We sought, among 14 crystals of space group Pm-3m, a crystal with a longitudinal speed of sound of 6.06 km/s to within 0.10 km/s. Candidates were calculated one after another with r2SCAN using GPAW. Values of the volume per atom from earlier calculations are collected for all candidates in the following table.

| candidate | volume per atom (Å³) |
|---|---|
| Y3TlC | 23.60 |
| Ca3AsBr3 | 29.76 |
| Ge | 19.11 |
| ZnNi3C | 10.45 |
| Lu3TlC | 21.41 |
| CeB6 | 9.95 |
| Sn4Se3S | 26.44 |
| Ca3AsI3 | 34.62 |
| Na3LiH4 | 12.52 |
| Ca3MgSe4 | 24.97 |
| NaLi3Br4 | 22.39 |
| Sc3TlC | 18.67 |
| Na3LiBr4 | 25.15 |
| Li4Br3Cl | 19.79 |

Among crystals of space group Pm-3m, a larger volume per atom has mostly been found together with a lower longitudinal speed of sound in earlier results, and the selection of candidates was guided accordingly.

1. The search started with Sn4Se3S, whose longitudinal speed of sound comes out as 4.10 km/s.
2. The value lies below the target. The next candidate, Sc3TlC, has a smaller volume per atom of 18.67 Å³ and gives 6.00 km/s.

This crystal thus satisfies the target of 6.06 km/s within the tolerance and is the one sought.